The ionisation energy was to come to 5.53 eV, within 0.07 eV, for one of 10 films with (11-20) faces. The candidates were calculated singly with WC in SIESTA 5.4.2. Before these calculations, the structures had been relaxed with PBE. For each candidate the band gap was known from earlier calculations, as listed in the following table.

```
candidate,crystal structure,film,band gap (eV)
YAlO3(11-20),R-3c,8.0 Å,3.9
Ca2ClF3(11-20),R3m,7.8 Å,5.5
LaYO3(11-20),P3m1,5.7 Å,3.1
SiC(11-20),wurtzite,"7.7 Å, H-capped",3.0
Mg3HgSeS3(11-20),P3m1,10.3 Å,2.0
In2CO(11-20),R3m,3.7 Å,0.5
HgSnCO(11-20),R3m,14.5 Å,0.2
MgZnO2(11-20),P3m1,9.9 Å,2.1
MgCd2Te2Se(11-20),P3m1,6.8 Å,1.9
Si4Ge2SnC3(11-20),R3m,3.5 Å,0.6
```

Among films with (11-20) faces, earlier results had shown that the ionisation energy was mostly higher where the band gap was larger. The candidates were picked with this in mind.

Ca2ClF3(11-20) came first and gave an ionisation energy of 6.29 eV. Being too high, the result pointed to a smaller band gap. YAlO3(11-20) (3.9 eV) was calculated next and gave 6.34 eV. Against the rule of thumb, YAlO3(11-20) took the result further from the target. The band gap was clearly not the only factor, and the search continued. Since the value exceeded the target, MgZnO2(11-20), with its smaller band gap of 2.1 eV, was taken next, giving 5.55 eV. This was the crystal that was sought, and the search stopped after three runs.